**Which biaxial strain in the (0001) plane brings GaInO3 (R32) to the wanted volume per atom?**

The task is to find the biaxial strain in the (0001) plane that brings the volume per atom of GaInO3 (R32) to 11.20 Å³, within 0.03 Å³. Calculations with PET-MAD-S 1.6 in UPET answer it. At present the workflow accepts just the settings -2, -1, 0, +1 and +2 %.

The first result is 11.14 Å³, at 0 %. The result so far is too low. Since stretching a crystal usually gives it more volume, the search moves to +2 %, which gives 11.40 Å³. We now know the target lies between 0 % and +2 %. A run at +1 %, in between, gives 11.27 Å³. The target of 11.20 Å³ lies between the results for 0 % and +1 %, two neighbouring settings, but neither result falls within the tolerance. The closest is 0 %, with 11.14 Å³. A straight line between the two results reaches the target at about +0.5 %.

For reference, the table below gives each run described so far, in the order of execution.

```
strain (%)  volume per atom (Å³)
0                          11.14
2                          11.40
1                          11.27
```